## Determination of the biaxial strain in the (0001) plane that yields a target minimum direct gap in MoS2 (P6_3/mmc)

We determine the biaxial strain in the (0001) plane at which the minimum direct gap of MoS2 (P6_3/mmc) reaches 1.775 eV to within 0.010 eV, using PBE+D3(BJ) calculations performed with GPAW. The available runs are restricted to settings of -2.4, -1.6, -0.8 and 0 %.

An initial calculation at 0 % yields 1.686 eV. A result that is too low at the outermost setting leaves only one direction open. The subsequent run therefore used -1.6 %, for which the value was 1.872 eV.

A straight line through the last two runs reaches the target at approximately -0.77 %. The nearest available setting, -0.8 %, gives 1.777 eV. This falls within the tolerance, and the search is accordingly concluded.